## Search over pressure for the band gap of Ga2B3P2N3 (Cm)

The pressure giving Ga2B3P2N3 (Cm) a band gap of 1.658 eV (within 0.010 eV) is sought. Each run uses GLLB-SC in GPAW 26.7.0. Relaxation was done separately, with PBE. Runs are available only at 0, 5, 10 and 15 GPa.

Run 1, at 0 GPa: 1.845 eV.
Result of the first run is above the target. That run already sat at the limit of the range, so the search can only move one way. 10 GPa gives 1.658 eV.
This is within the tolerance around the target of 1.658 eV, so the search ends here after two runs.